At which biaxial strain in the (001) plane does the density of Ti3Ga2Ni3B (Amm2) reach 6.73 g/cm³, within 0.01 g/cm³? Calculations with PBEsol in VASP 6.6.1 answer this. The possible settings are -1, 0, +1 and +2 %. Values between them were not calculated.

A first calculation at 0 % yields 6.88 g/cm³.

The last result was too high. In general, stretching a crystal usually lowers its density. This led to +1 % as the next setting, with a result of 6.81 g/cm³.

By a linear estimate, the target lies at about +2.1 %. The run is made at +2 %, the nearest possible setting. It yields 6.73 g/cm³.

This is within the tolerance, and the search ended.